Adjusting biaxial strain in the (001) plane to reach a set mean nearest-neighbour distance for Sr3ZrTi2O9 (Cmmm)

At which biaxial strain in the (001) plane does the mean nearest-neighbour distance of Sr3ZrTi2O9 (Cmmm) reach 2.093 Å, within 0.001 Å? This is answered with rigid-ion Morse calculations in LAMMPS. Calculations can be carried out only at the following settings: -2.25, -1.5, -0.75 and 0 %.

A first run at 0 % yields 2.122 Å. Physically, stretching a crystal usually moves its atoms apart. The value so far being too high, the next run uses -0.75 % and produces 2.113 Å. A straight line through the last two runs reaches the target at about -2.42 %. The nearest available setting is -2.25 %, which gives 2.093 Å. This meets the target: at -2.25 % the result is 2.093 Å, after three runs in total.

In order of execution, the runs discussed so far are summarized below.

<table>
<tr><th>strain (%)</th><th>mean nearest-neighbour distance (Å)</th></tr>
<tr><td>0</td><td>2.122</td></tr>
<tr><td>-0.75</td><td>2.113</td></tr>
<tr><td>-2.25</td><td>2.093</td></tr>
</table>